**Step by step: choosing the strain along the line at right angles to a shortest lattice vector under uniaxial stress for a wanted band gap in Sb2TeSe2 (single layer)**

Here we want to know what strain along the line at right angles to a shortest lattice vector under uniaxial stress brings the band gap of Sb2TeSe2 (single layer) to 0.96 eV, within a tolerance of 0.01 eV. Each step is a calculation with r2SCAN using VASP 6.6.1. For this question, the allowed settings are 0, +0.75, +1.5 and +2.25 %. A run at any other setting is not possible.

As a first run, we take 0 %. This gives 1.00 eV.

The first run already used a setting at the end of the range, and its value came out too high. That leaves only the settings on one side of it, so the next run uses +1.5 %. It gives 0.91 eV.

Using a straight line through the two latest results, the estimate is about +0.67 %. The closest setting we can use is +0.75 %, and it yields 0.96 eV.

That is within the tolerance of the target, so the search is finished.

To keep track of what we did, the next table gathers each run in the order it was made.

| strain (%) | band gap (eV) |
|---|---|
| 0 | 1.00 |
| 1.5 | 0.91 |
| 0.75 | 0.96 |